Among 10 crystals that contain hafnium, we look for one whose formation energy comes to -2.74 eV/atom, with a tolerance of 0.06 eV/atom. We compute the formation energy candidate by candidate, using RPBE in SIESTA.

The table below lists the mean nearest-neighbour distance for each candidate, taken from earlier calculations.

```
candidate           mean nearest-neighbour distance (Å)
Zr2HfTiN4 (P4/mmm)                                2.272
HfTiVN3 (P3m1)                                    2.156
HfWO5 (Pm)                                        1.910
HfNbV2O8 (P2)                                     1.981
Hf3GeO8 (P3)                                      1.880
Hf6BiSb (P-6m2)                                   3.122
Lu2HfSiO7 (Cm)                                    1.869
LiLaZrHfO6 (I-4)                                  2.183
Hf3NbN4 (R-3m)                                    2.261
Hf2SnO6 (C222)                                    1.959
```

Among crystals that contain hafnium, a larger mean nearest-neighbour distance mostly goes with a higher formation energy, according to earlier results. This guides which candidate I pick next. The search opens with Zr2HfTiN4, which gives -1.73 eV/atom. With the result above the target, we turn to a smaller mean nearest-neighbour distance. The candidate Lu2HfSiO7 has a mean nearest-neighbour distance of 1.869 Å and gives -3.21 eV/atom. From a linear estimate based on the last two results, we expect the target near a mean nearest-neighbour distance of 1.997 Å. The nearest remaining candidate is HfNbV2O8, at 1.981 Å, which yields -2.57 eV/atom. A straight line through the last two results places the target at a mean nearest-neighbour distance of about 1.951 Å. Of the remaining candidates, Hf2SnO6 comes closest (1.959 Å), and it gives -2.51 eV/atom. The rule of thumb fails for Hf2SnO6, whose result lies further from the target. Clearly the mean nearest-neighbour distance does not tell the whole story, and the search goes on. Because the result is too high, we move to a smaller mean nearest-neighbour distance and choose Hf3GeO8 (1.880 Å). Its result is -2.77 eV/atom. The result falls within the tolerance, so this is the crystal the search is after.